# Identifying, among crystals of space group P-3m1, a crystal with a given elastic constant C12

To find which of 9 crystals of space group P-3m1 reaches an elastic constant C12 of 32.7 GPa to within 3.0 GPa, candidates were calculated in turn using PET-OMAD-S as implemented in UPET.

The candidates and their mean nearest-neighbour distance, as known from earlier calculations, are set out below.

```json
[
  {"candidate": "ZnPtGe2", "mean nearest-neighbour distance (Å)": 2.54},
  {"candidate": "BaCd2P2", "mean nearest-neighbour distance (Å)": 2.76},
  {"candidate": "LiAuSn2", "mean nearest-neighbour distance (Å)": 2.73},
  {"candidate": "Pb3Te2S", "mean nearest-neighbour distance (Å)": 3.10},
  {"candidate": "Hf2TaC3", "mean nearest-neighbour distance (Å)": 2.26},
  {"candidate": "Ta2Nb2BC", "mean nearest-neighbour distance (Å)": 2.21},
  {"candidate": "Nb2C", "mean nearest-neighbour distance (Å)": 2.18},
  {"candidate": "CaCd2P2", "mean nearest-neighbour distance (Å)": 2.67},
  {"candidate": "Al3Cu", "mean nearest-neighbour distance (Å)": 2.65}
]
```

The choice was guided by earlier results for crystals of space group P-3m1, in which a larger mean nearest-neighbour distance usually accompanied a lower elastic constant C12.

The first candidate is Hf2TaC3, whose elastic constant C12 comes out as 128.6 GPa. The result lies above the target, and the search moves to a larger mean nearest-neighbour distance. For Pb3Te2S (3.10 Å) the calculation yields 24.4 GPa. As the value is below the target, BaCd2P2 is chosen next for its smaller mean nearest-neighbour distance of 2.76 Å, and it gives 31.6 GPa. This crystal is therefore the one that was sought, and the search ended there.